Searching among crystals that contain cadmium for a crystal with a chosen Debye temperature

Target for this search: a Debye temperature of 352 K, within 7 K, among 10 crystals that contain cadmium. Candidates are calculated in turn with LDA in the unnamed code. The table gives the known mean atomic mass of every candidate.

| candidate | structure | mean atomic mass (u) |
|---|---|---|
| Mg2ZnCd2HgTe6 | C2 | 109 |
| Zn5CdS5O | P3m1 | 51 |
| Zn5CdS6 | P3m1 | 53 |
| ZnCd3Te4 | P-43m | 114 |
| Zn5CdO6 | P3m1 | 45 |
| HfCd2SnO6 | C2/m | 62 |
| Zn5CdTe6 | C222 | 100 |
| Zn2Cd4Te4SeS | C2 | 100 |
| ZnCd2Te2Se | Imm2 | 104 |
| Sc2CdSnO6 | P-6m2 | 42 |

For crystals that contain cadmium, earlier results indicate that Debye temperature mostly falls where mean atomic mass is higher. The search uses this to pick candidates.

The first candidate is ZnCd2Te2Se, with a Debye temperature of 190 K. The value lies below the target. A candidate with a lower mean atomic mass is needed. Zn5CdO6, at 45 u, gives 351 K. That matches 352 K closely enough, so the search stops after two runs.